**Matching a target Debye temperature within a set of crystals that contain platinum**

For 13 crystals that contain platinum, the Debye temperature is computed candidate by candidate with EAM in LAMMPS 22 Jul 2025 until one reaches 328.26 K within 6.00 K.

The following table lists the known mean atomic mass of each candidate.

```
candidate,mean atomic mass (u)
AlCoPt (half-Heusler),93.7
Co2NiPt (R3m),92.9
Fe3Co3Ni3Pd2Pt (Pm),77.4
Fe3Ni7PdPt (Pmmm),73.3
Fe7Pt (Im-3m),73.2
Pd3Pt2 (C2/m),141.9
Ag5Pt3 (R-3m),140.6
Co6PdPt (P4/mmm),81.9
Fe3Ni4Pd4Pt (Pmm2),85.3
Ni12PdPt2 (C2/m),80.1
Fe3Pd4Pt (I4/mmm),98.5
Co3Ni2Pt (I4_1/amd),81.5
Ag2Au2Pt (P2/m),161.0
```

Earlier results for crystals that contain platinum show that a higher mean atomic mass mostly accompanies a lower Debye temperature. This trend guides the choice of candidates.

Starting with Co2NiPt, the Debye temperature is 309.87 K. The result is too low. Next is a crystal with a lower mean atomic mass: Fe3Ni4Pd4Pt, with 85.3 u. It gives 317.39 K. Linear estimate: mean atomic mass of about 74.3 u. Among the remaining candidates, Fe3Ni7PdPt (73.3 u) is nearest and yields 334.15 K. With this result, the crystal matching the target of 328.26 K is found.